The question here is which pressure gives WO3 (Pbcn) a band gap of 2.03 eV, within 0.01 eV. I calculated it with r2SCAN+SOC in the unnamed plane-wave code. Runs are possible at 0, 4, 8 and 12 GPa and at no other settings.

I started at 0 GPa, which gives 1.84 eV. Since the starting setting was already an extreme one and the result was too low, I could only move in one direction. The next run, with 4 GPa, gives 1.92 eV.

By a straight line through the two latest results the target lies at about 9.5 GPa. At 8 GPa, the closest available, I get 1.97 eV. The linear estimate from the last two points is about 12.8 GPa. I ran the closest available setting, 12 GPa, and got 2.03 eV. That is within the tolerance, so the search ends here.